This search looked for a crystal among 10 crystals that contain germanium with an effective electron mass of 0.85 mₑ, within 0.02 mₑ. The effective electron mass was computed one candidate at a time, with PBE in GPAW with local orbitals. The atomic positions and cell shapes came from an earlier relaxation with PBEsol.

The following table gives the band gap of the candidates, which had been calculated earlier.

| candidate | band gap (eV) |
|---|---|
| GeSn3F8 (C2) | 3.3 |
| Ge2SiN4 (Pm) | 2.9 |
| Si14GeSn (P-42m) | 0.4 |
| Ge3SnF8 (C2) | 3.7 |
| ZrHfSiGeO8 (I-4m2) | 4.6 |
| HfGe2N4 (Pm) | 1.5 |
| Si4GeC (P-1) | 0.5 |
| HfSiGeSnO8 (I-4m2) | 2.8 |
| GeSnF4 (C222_1) | 3.5 |
| Li4GeO4 (P-1) | 4.1 |

Earlier results showed a trend for crystals that contain germanium: those with a larger band gap mostly had a larger effective electron mass. This guided which candidate was tried.

For the first candidate, Si4GeC, the effective electron mass was 0.27 mₑ. To bring the value up, a candidate with a larger band gap was needed. The choice was HfSiGeSnO8, at 2.8 eV, and its result was 0.38 mₑ. The value was too low. The next candidate therefore had a larger band gap: ZrHfSiGeO8, with 4.6 eV, which gave 1.47 mₑ. This was too high, so a crystal with a smaller band gap was chosen next: Ge2SiN4, whose band gap was 2.9 eV. It gave 0.33 mₑ. A straight line through the last two results put the target at a band gap of about 3.7 eV. Of the remaining candidates, Ge3SnF8 came closest, with 3.7 eV, and it gave 0.87 mₑ. This identified the crystal that had been sought, so no more candidates were checked.